## Selecting among crystals of space group I4_1/amd by effective electron mass

For 10 crystals of space group I4_1/amd, the effective electron mass is calculated with PBE in VASP, candidate by candidate, until one reaches 1.418 mₑ within 0.090 mₑ.

Earlier calculations give the band gap of each candidate, listed below.

| candidate | band gap (eV) |
|---|---|
| TaBiSe4 | 2.482 |
| CsReS4 | 1.165 |
| CsReSe4 | 0.565 |
| CsReO4 | 4.148 |
| ZrTiO4 | 3.359 |
| CaCrO4 | 2.236 |
| YBiO4 | 0.800 |
| NaReS4 | 0.436 |
| CaCu2O2 | 1.587 |
| ZnCdF4 | 2.920 |

Among crystals of space group I4_1/amd, a larger band gap mostly goes with a larger effective electron mass, according to earlier results. This guides the choice of candidates. First calculated is CsReO4. Its effective electron mass comes out as 2.596 mₑ. To lower the result, the search moves to a smaller band gap, choosing TaBiSe4 (2.482 eV). Its result is 2.393 mₑ. Since the value is above the target, a crystal with a smaller band gap is chosen next. This is CsReS4, at 1.165 eV, and it gives 0.953 mₑ. Drawing a straight line through the last two results places the target near a band gap of 1.590 eV. Next is CaCu2O2 (1.587 eV), which gives 0.266 mₑ. For CaCu2O2, the result moved the wrong way. The band gap is therefore not the only factor, and the search continues. Since the value is below the target, a crystal with a larger band gap is chosen next. This is CaCrO4, at 2.236 eV, and it gives 1.404 mₑ. This crystal meets the target of 1.418 mₑ, found after five runs.